The question is which pressure brings the lattice parameter a of ZrAl3 (I4/mmm) to 3.9553 Å, within 0.0040 Å. Each run uses r2SCAN in GPAW 26.7.0. Runs can be made at 0, 2, 4, 6 and 8 GPa and at no other settings.

At 8 GPa, the result is 3.9187 Å.
Because pressure usually shortens the lattice parameters, a value that is too low points to 4 GPa. That setting gives 3.9563 Å.
This is within tolerance of the target, 3.9553 Å, and the search ends after two runs.
Interpolating between runs puts exactly 3.9553 Å at about 4.11 GPa.